Target: a Young's modulus of 76.2 GPa (tolerance 5.0 GPa) among 10 crystals that contain zinc. I run SevenNet-0+D3(BJ) in SevenNet on one candidate after another.

From earlier calculations I already have the formation energy of each candidate:

```
candidate        structure  formation energy (eV/atom)
ZnO               P4_2/mnm                       −1.44
SrZnNF              P4/nmm                       −1.64
ZnAl2Se2S2            Cmm2                       −0.96
Mg4ZnCdO6            P-3m1                       −2.31
ZnCdTe2                 Cm                       −0.38
Zn2GeSnO6             C2/m                       −1.62
ZnO            zinc blende                       −1.47
Zn2SiSnO6               R3                       −1.90
ZnCdHgTe3             P3m1                       −0.28
Zn2BeCdTe2Se2         Cmm2                       −0.48
```

My choice follows earlier results for crystals that contain zinc, in which a higher formation energy mostly came with a lower Young's modulus.

1. Run 1 is Zn2SiSnO6, giving 113.3 GPa.
2. Too high, so next a crystal with a higher formation energy: ZnO (zinc blende), at −1.47 eV/atom. It gives 94.7 GPa.
3. Linear estimate: a formation energy of about −1.04 eV/atom. Among the remaining crystals ZnAl2Se2S2 comes closest at −0.96 eV/atom. It gives 63.7 GPa.
4. Too low, so next a crystal with a lower formation energy: ZnO (P4_2/mnm), at −1.44 eV/atom. It gives 79.1 GPa.

This is the crystal I was looking for, and the search ends after four runs.